# Screening crystals that contain magnesium for a given Debye temperature

The aim is to find, among 15 crystals that contain magnesium, one with a Debye temperature of 671.48 K to within 20.00 K. Each candidate is calculated in turn with optB88-vdW in SIESTA 5.4.2.

Earlier calculations give the mean nearest-neighbour distance of each candidate:

```
candidate      structure  mean nearest-neighbour distance (Å)
Mg2InAgSe4         I-42m                                 2.61
Mg2Si       antifluorite                                 2.77
Mg2Sn       antifluorite                                 2.95
Mg4SiPbO8          F-43m                                 1.92
Mg4SiSnO8          F-43m                                 1.90
Mg3ZnO4             R-3m                                 2.13
MgAg           CsCl type                                 2.88
Mg4Se3S            Pm-3m                                 2.73
Mg3ZnO4             Cmmm                                 2.12
Mg3ZnO4           P4/mmm                                 2.12
LiMg           CsCl type                                 2.97
Mg3ZnO4            Pm-3m                                 2.14
Mg3Se2S            I-4m2                                 2.54
Mg2Ge       antifluorite                                 2.78
Mg5TeSe2S2         I-4m2                                 2.57
```

Candidates are chosen using a trend seen in earlier results for crystals that contain magnesium. Those with a larger mean nearest-neighbour distance mostly show a lower Debye temperature.

1. First, Mg2Ge: the result is 444.72 K.
2. The result falls short of the target. We move to a smaller mean nearest-neighbour distance and take Mg3Se2S (2.54 Å), which yields 285.01 K.
3. Against the rule of thumb, Mg3Se2S took the value further from the target. The mean nearest-neighbour distance alone does not decide the outcome, and we go on. To raise the value, the next candidate has a smaller mean nearest-neighbour distance. This is Mg4SiSnO8 at 1.90 Å, giving 663.52 K.

With this, the crystal that was looked for is found.